Goal: find the pressure at which the volume per atom of Al2SbAs (P4/mmm) reaches 20.81 Å³, within 0.05 Å³. Calculations with r2SCAN in VASP 6.6.1 are used to answer this. Runs can be done at 0, 1, 2 and 4 GPa only.

At 0 GPa, the first calculation returns 21.05 Å³. Result too high at this point. It is known that pressure lowers the volume per atom. Following that, 2 GPa was tried and gave 20.52 Å³.

A straight line through the last two runs reaches the target near 0.9 GPa. The nearest available setting is 1 GPa, which gives 20.78 Å³. Close enough to 20.81 Å³. Done after three runs.